**Setting the density of Al4C3 (R-3m) by varying the biaxial strain in the (10-10) plane**

We search for the biaxial strain in the (10-10) plane at which the density of Al4C3 (R-3m) equals 3.003 g/cm³ within 0.009 g/cm³, using PBEsol in Quantum ESPRESSO. Runs can only be done at -3, -2, -1 and 0 %. Nothing in between is available.

A first run at 0 % gives a value of 2.976 g/cm³.
The value so far is too low. Since stretching a crystal usually lowers its density, the next run moves to −1 %, which gives 3.020 g/cm³.
Between the neighbouring settings −1 % and 0 % the result passes 3.003 g/cm³, yet neither lands within the tolerance. −1 % is nearer, at 3.020 g/cm³. By straight-line interpolation, the target would be reached at about −0.6 %.